# Searching crystals of space group Pmn2_1 for a given band gap

Among 13 crystals of space group Pmn2_1, we look for one with a band gap within 0.20 eV of 4.28 eV. Calculations with PBEsol in the unnamed plane-wave code are run for one candidate at a time.

For each candidate the mean nearest-neighbour distance is already known from earlier calculations:

| candidate | mean nearest-neighbour distance (Å) |
|---|---|
| Ag3PS4 | 2.22 |
| Li2CdSnS4 | 2.41 |
| CuSnSb | 2.57 |
| GaInSb2 | 2.69 |
| LaTaO4 | 1.96 |
| ScVSn2 | 2.75 |
| MnCo2MoP2 | 2.26 |
| MgSnO2 | 2.04 |
| Zn2SeS | 2.35 |
| CoNiSiGe | 2.28 |
| YTaO4 | 1.94 |
| HfSnO4 | 2.07 |
| NiAg2GeSe4 | 2.37 |

Among crystals of space group Pmn2_1, a larger mean nearest-neighbour distance mostly goes with a smaller band gap, according to earlier results. We use this to choose the next candidate.

For the first candidate, LaTaO4, the calculation gives 4.01 eV. Too low. A smaller mean nearest-neighbour distance should help, so the next candidate is YTaO4, with a mean nearest-neighbour distance of 1.94 Å. It gives 4.42 eV. Since this result lies within the tolerance, this crystal is the one sought.